Ge3PbSe4 (Pm), minimum direct gap. Want 0.761 eV, within 0.005 eV. Will scan biaxial strain in the (001) plane. rev-vdW-DF2 calculations in VASP 6.6.1. The available settings are -1.5, 0, +1.5 and +3 %. Nothing in between can be run.

First calculation at 0 % gives 0.724 eV. Under the target. A second setting is needed, +3 %. Result is 0.811 eV. A line through the last two points hits the target near +1.3 %. Closest option is +1.5 %. Got 0.763 eV. This meets the target of 0.761 eV. Done after three runs.